Among 9 sheets that contain copper, the aim is one with an ionisation energy of 4.71 eV, give or take 0.04 eV. The ionisation energy is calculated with PBE+D3(BJ) in GPAW for one candidate after another. Previous calculations supply the mean nearest-neighbour distance for all of the candidates, collected here.

| candidate | form | mean nearest-neighbour distance (Å) |
|---|---|---|
| Cu2WSe2S2 | 2 layers | 2.298 |
| CuTe2Cl | single layer | 2.434 |
| CuAgF4 | single layer | 1.913 |
| CuCl | 3 layers | 2.165 |
| CuI | 5 layers | 2.660 |
| CuAgI2 | single layer | 2.725 |
| InCuP2Se6 | 2 layers | 2.282 |
| LiCuBr2 | 4 layers | 2.491 |
| AlCuI4 | single layer | 2.762 |

For sheets that contain copper, earlier calculations suggest that the ionisation energy is mostly lower when the mean nearest-neighbour distance is larger. The choice of candidates follows that trend.

The first candidate is Cu2WSe2S2, and its ionisation energy comes out as 5.41 eV. Above the target, then. Next in line is LiCuBr2, chosen for its larger mean nearest-neighbour distance of 2.491 Å, and it gives 5.46 eV. The result for LiCuBr2 moved away from the target, against the rule of thumb, so mean nearest-neighbour distance is not all that counts. The search goes on. Since the value is above the target, AlCuI4 follows, its mean nearest-neighbour distance of 2.762 Å being larger. It returns 4.69 eV. Finally, AlCuI4 hits the mark with 4.69 eV, and no further runs are needed.